### Matching a target electron affinity within films that contain sodium

We search among 16 films that contain sodium for a crystal with an electron affinity of 0.924 eV, within 0.100 eV. We calculate the electron affinity for one candidate at a time with HSE06@PBE in GPAW 26.7.0. All calculations use structures that we first relax with PBE. We list the band gap of all candidates, taken from earlier calculations, in the table below.

```
candidate	crystal structure	film	band gap (eV)
NaLiCl2O8(010)	Amm2	10.2 Å	7.393
Na2Se(110)	antifluorite	19.4 Å	2.755
Na2PdAs2(100)	Cmcm	12.0 Å	1.085
Na2Te(110)	antifluorite	15.5 Å	2.743
Na3HF2(100)	C2/m	5.0 Å	4.143
Na3Li3Sb2(11-20)	P3m1	12.7 Å	1.361
Na3AsS4(001)	P-42_1c	14.4 Å	2.799
NaGe2N3(110)	Cmc2_1	10.1 Å	3.135
Na2HgO2(100)	I4/mmm	6.9 Å	2.432
CsNaCl2(11-20)	R-3m	6.7 Å	5.211
Na2S(110)	antifluorite	9.3 Å	3.187
NaBiTe2(11-20)	R-3m	6.8 Å	0.930
Na4H3F(110)	P4/mmm	12.0 Å	4.338
NaBiS2(010)	Fdd2	8.8 Å	1.714
Na2SO4(001)	Fddd	6.2 Å	6.326
NaC(110)	I4_1/acd	12.0 Å	4.427
```

The choice of candidates follows a trend seen in earlier results for films that contain sodium. In these, a larger band gap usually comes with a smaller electron affinity.

For Na4H3F(110), the first candidate, the calculation gives 0.760 eV.

The result lies below the target, which points to Na3HF2(100) with its smaller band gap of 4.143 eV. It yields 0.931 eV.

This crystal fulfils the criterion, which concludes the search.